For TiSi (Cmmm), I look for the biaxial strain in the (010) plane that brings the minimum optical phonon frequency to 141.5 cm⁻¹, with a tolerance of 1.0 cm⁻¹. Each run is an optB86b-vdW calculation in VASP. The settings at which I am able to carry out runs are -1, -0.5, 0, +0.5 and +1 %.

The first run, at 0 %, gives 132.2 cm⁻¹. Since the result lies below the target and one run says nothing about the direction, I add a run at −1 %, which gives 121.8 cm⁻¹. The linear estimate from the last two runs puts the target at about +0.89 %. The nearest setting I can use is +1 %, and there I get 142.1 cm⁻¹. That is close enough to the target of 141.5 cm⁻¹, and I stop after three runs.